### Finding the pressure at which AlInAsP (Pmm2) attains a chosen mean nearest-neighbour distance

I sought the pressure at which the mean nearest-neighbour distance of AlInAsP (Pmm2) reaches 2.4459 Å within 0.0010 Å, using PBEsol calculations in GPAW. Calculations can be carried out only at the following settings: 0, 0.5, 1 and 2 GPa.

I started the search at 0 GPa, which gave 2.4519 Å. The value obtained so far was too high. Since pressure usually brings the atoms closer together, I chose 0.5 GPa as the next setting, which gave 2.4460 Å. This is close enough to 2.4459 Å to fall within the tolerance, so no further runs were needed.